Tuning the volume per atom of InN (wurtzite) by biaxial strain in the (0001) plane

For InN (wurtzite), the biaxial strain in the (0001) plane is sought at which the volume per atom equals 15.40 Å³ to within 0.02 Å³. The runs are done with LDA in CP2K. The available settings are limited to 0, +0.75, +1.5 and +2.25 %.

The search starts at 0 %, which gives 15.27 Å³. It is known that stretching a crystal usually gives it more volume. The value so far being too low, +1.5 % was chosen next and gave 15.54 Å³. A linear estimate points to roughly +0.72 %, so the next run is at the nearest setting, +0.75 %. It gives 15.41 Å³. The value is close enough to the target, so no further run is needed. The search took three runs.